## Solving for shear strain between [010] and [100]: the mean nearest-neighbour distance of Ta2AsP (Imm2)

We look for the shear strain between [010] and [100] that brings the mean nearest-neighbour distance of Ta2AsP (Imm2) to 2.5317 Å within 0.0010 Å, using PET-OMat-S in UPET. Runs are possible at 0, +1.5, +3 and +4.5 %, and at no other setting.

We start at 0 % and obtain 2.5580 Å. The run at the extreme setting returns a value above the target. This leaves settings on one side only, and the next candidate there is +1.5 %. It yields 2.5496 Å. The linear estimate from the last two runs points to about +4.7 %. We run at +4.5 %, the closest available setting, and obtain 2.5314 Å. We accept this result, since it falls within the tolerance around the target 2.5317 Å. The search ends after three runs.